Using r2SCAN in the unnamed plane-wave code, we calculated the c-axis Drude plasma energy of one candidate at a time, looking among 10 crystals that contain copper for a value of 1.61 eV within 0.20 eV.

Each candidate's Fermi velocity had been calculated earlier. The values were as follows.

| candidate | mean Fermi velocity (×10⁵ m/s) |
|---|---|
| TiCu (P4/mmm) | 3.77 |
| Al2CuIr (P4/mmm) | 7.40 |
| TiCu (P3m1) | 2.08 |
| AlCu2Ag (P-3m1) | 8.43 |
| AlCuRu2 (I-4m2) | 2.73 |
| NbAlCuRh (P4mm) | 4.21 |
| CuAgIrRu (P3m1) | 4.92 |
| MgZn2Cu (P4/mmm) | 12.33 |
| CuAgSb2 (P-3m1) | 7.44 |
| Ti2AlCu (P3m1) | 2.91 |

Among crystals that contain copper, earlier results showed that the c-axis Drude plasma energy was mostly higher where the Fermi velocity was higher. The search followed this trend.

We began with NbAlCuRh and obtained 4.02 eV.

The last value exceeded the target, so TiCu (P3m1), with its lower Fermi velocity of 2.08 ×10⁵ m/s, was calculated next, giving 1.51 eV.

The value was close enough to 1.61 eV, and the search stopped with this crystal.